Controlling the transverse strain of AgMo (Cmmm) with the strain along [100] under uniaxial stress

The question is at which strain along [100] under uniaxial stress the transverse strain of AgMo (Cmmm) reaches 0.87 %, within 0.20 %. I answered it with AM05 calculations in SIESTA 5.4.2. Only -3, -1.5, +1.5 and +3 % are available as settings for the runs.

A first calculation at -3 % returns 1.53 %. So far the value is too high. The next setting follows from the fact that a crystal that is stretched in one direction usually shrinks across it, which points to +1.5 %. Its result is -0.76 %. A straight line through the last two runs reaches the target at about -1.7 %. The nearest available setting is -1.5 %, which gives 0.77 %. The value is acceptably close to 0.87 %, so no further runs are needed.